Which biaxial strain in the (0001) plane brings the strain normal to the plane of Al4GaN5 (R3m) to -0.3 % within 0.1 %? PET-MAD-S 1.6 runs in UPET decide it. Choice of setting is restricted to -1.6, -0.8, +0.8 and +1.6 %.

At -0.8 % the result is 0.3 %. Because a crystal that is stretched in a plane usually gets thinner across it and the current value is too high, +0.8 % is tried next. It gives -0.2 %. That meets the target of -0.3 % within tolerance after two runs. Search complete.